Which of the films that contain silver has the wanted band gap

Using r2SCAN in GPAW 26.7.0, we calculate the band gap of candidates from a set of 8 films that contain silver, one at a time, until one lies within 0.050 eV of 1.034 eV. From earlier calculations we already know the mean nearest-neighbour distance of every candidate. The values are collected here:

```
candidate	crystal structure	film	mean nearest-neighbour distance (Å)
Ag5Au4(100)	I4/mmm	8.6 Å	2.8417
InAgSe2(11-20)	P3m1	8.6 Å	2.5621
AgCl(001)	rock salt	13.6 Å	2.7544
InAg3(111)	Cu3Au type	4.8 Å	2.9584
CdAg(110)	CsCl type	11.7 Å	2.8861
Li2AgAu2(0001)	–	12 Å, Li at the surface	2.6637
BaAgAs(11-20)	P6_3/mmc	9.0 Å	2.8078
AlAgO2(010)	Pna2_1	10.3 Å	1.8800
```

Earlier results for films that contain silver show that those with a larger mean nearest-neighbour distance mostly have a smaller band gap. We use this to guide the choice.

1. First we calculate CdAg(110) and get 0.000 eV.
2. We are below the target. The next crystal, InAgSe2(11-20), has a smaller mean nearest-neighbour distance (2.5621 Å) and gives 1.068 eV.

Its value is close enough to 1.034 eV, which makes it the crystal we wanted. The search took two runs.